Question: at what pressure is the lattice parameter a of Se2C (Pa-3) equal to 6.785 Å, within 0.020 Å? Method: r2SCAN+rVV10 calculations with VASP 6.6.1. Only the settings 0, 0.5, 1, 1.5 and 2 GPa are available for runs.

We start at 0 GPa and get 7.070 Å. Because pressure usually shortens the lattice parameters, a value that is too high points to 0.5 GPa. That run gives 6.947 Å. A straight line through the last two runs reaches the target at about 1.16 GPa. The nearest available setting is 1 GPa, which gives 6.855 Å. A linear estimate from the last two runs points to about 1.38 GPa, so we run at 1.5 GPa, the closest setting, and get 6.782 Å. This meets the target within the tolerance, and the search ends.